At what biaxial strain in the (0001) plane does the density of WSeS (P-6m2) reach 9.01 g/cm³, within 0.03 g/cm³? We answer this with SevenNet-0+D3(BJ) calculations in SevenNet 0.13.0. Runs are limited to -3, -2, -1 and 0 %, and no intermediate settings are available.

The initial calculation at 0 % yields 8.69 g/cm³.

So far the value is too low. It is known that stretching a crystal usually lowers its density. The search therefore moves to −1 %, which gives 8.81 g/cm³.

A linear estimate from the last two results places the target near −2.7 %. We therefore run at −3 %, the closest available setting, and obtain 9.06 g/cm³.

As the target lies between what was found at −3 % and at −1 %, the search continues at −2 %, which gives 8.93 g/cm³.

No setting meets the tolerance. The target of 9.01 g/cm³ lies between the results for the neighbouring settings −3 % and −2 %, but neither is close enough. The closer of the two is −3 %, with 9.06 g/cm³, and a straight line between the two results reaches the target at about −2.6 %.